Among 12 crystals that contain yttrium, one with a minimum direct gap of 4.1 eV (tolerance 0.2 eV) is sought. Each candidate is calculated in turn with PBEsol in the unnamed code. From earlier calculations, the candidates have the following formation energies.

```
candidate,structure,formation energy (eV/atom)
Y3Sc2GaN6,C2/m,-1.53
Na3Y2ScO6,C2/m,-2.86
YTaSi2O8,I-4m2,-3.04
Y2CdSiO6,R-3,-2.82
YNbPb2O6,Fm-3m,-2.28
LuYSi2O7,C2,-3.29
Y2ScCu3O6,C2/m,-2.40
Y3Sc2InN6,C2/m,-1.52
YSc3Al2N6,C2/m,-1.63
YCuO2,P6_3/mmc,-2.41
YInAsN,P3m1,-0.74
YAlO3,R32,-3.18
```

Earlier results for crystals that contain yttrium show that those with a higher formation energy mostly have a smaller minimum direct gap. This guides the choice.

Start with Na3Y2ScO6: 4.5 eV.

Too high. Next is Y2CdSiO6, whose formation energy is higher (-2.82 eV/atom). Result: 4.0 eV.

This matches 4.1 eV within the tolerance, so this crystal is the one looked for.